Finding the right pressure for a target band gap of Na2CuCl3 (P-3m1)

We want to find the pressure at which Na2CuCl3 (P-3m1) has a band gap of 1.615 eV, to within 0.050 eV. The calculations use LDA (VWN) in FLEUR. For the structures, we relied on a prior relaxation with PBEsol. Keep in mind that the runs are limited to 0, 3, 6 and 12 GPa.

We start at 6 GPa and get 2.128 eV. Too high so far. A second run at 0 GPa, to learn the direction, gives 1.602 eV. That meets the target, so we stop after two runs. If we interpolate between the runs, the value hits 1.615 eV exactly at roughly 0.15 GPa.